### Memo: strain along [110] under uniaxial stress needed to reach a target transverse strain for SiO2 (rutile)

The task is to locate the strain along [110] under uniaxial stress at which SiO2 (rutile) reaches a transverse strain of 0.106 %, with a tolerance of 0.020 %. Calculations were done with PBEsol in VASP 6.6.1. Only the following settings can be checked: -2, -1, +1 and +2 %.

The first run, at -2 %, gives 0.222 %. The value so far is too high. Since a crystal that is stretched in one direction usually shrinks across it, the next run moves to +1 %, which gives -0.096 %.

Drawing a straight line through the last two results puts the target near -0.9 %. At -1 %, the nearest setting available, the result is 0.106 %. That is within tolerance of the target, so the search stops here.